The question is which strain along [111] under uniaxial stress gives SrTiO3 (cubic perovskite) a volume per atom of 12.14 Å³, allowing 0.01 Å³. It is settled by rigid-ion Morse calculations in LAMMPS. Of all possible settings, only 0, +0.5, +1 and +1.5 % are covered by calculations.

The first run, at 0 %, gives 12.07 Å³.

So far the result is too low, and stretching a crystal usually gives it more volume. The search therefore moves to +1 %, which gives 12.14 Å³.

The search is complete after two runs, since the result lies within the tolerance.